Target: a band gap of 4.044 eV for Lu2AlGaO6 (R3), within 0.020 eV. Setting varied: share of Lu replaced by Sc. Method: PBE in CP2K. Values are available at 0, 25, 50, 75 and 100 %. Other settings have no entries.

The search begins at 75 %, with a result of 4.274 eV.

This is above the target, and the direction is not yet known. The next run is at 25 % and gives 4.082 eV.

This is closer, but not close enough. We go further, to 0 %. The result is 4.038 eV.

The result is within the tolerance, so no further run is needed.

By interpolation between the runs, the value 4.044 eV lies at about 3.4 %.